Which of 9 crystals that contain aluminium has a minimum direct gap of 6.543 eV, to within 0.100 eV? Candidates are calculated one after another with r2SCAN+D3(BJ) in VASP 6.6.1. The structural parameters on which these values rest were obtained in an earlier relaxation with r2SCAN.

The values of the mean atomic mass, known beforehand for all candidates, are given in the table below.

```
candidate     structure  mean atomic mass (u)
Al5As4P             R3m                  46.6
Al6SbAs2P3           Cm                  43.9
GaAl3N4             R3m                  25.8
Al2AsP            P-4m2                  40.0
AlAs        zinc blende                  51.0
Al5SbAs3P            Cm                  51.2
Al3GaSb4            R3m                  79.7
AlGaSbAs            R3m                  73.3
Al2SiO5            Cmcm                  20.3
```

Previous results for crystals that contain aluminium suggest that the minimum direct gap is mostly smaller when the mean atomic mass is higher, and the candidates are chosen accordingly.

1. The search begins with Al2AsP, for which the calculated minimum direct gap is 1.808 eV.
2. This lies below the target. With its lower mean atomic mass of 20.3 u, Al2SiO5 is calculated next and gives 6.590 eV.

With this result inside the tolerance, the crystal sought has been found after two runs.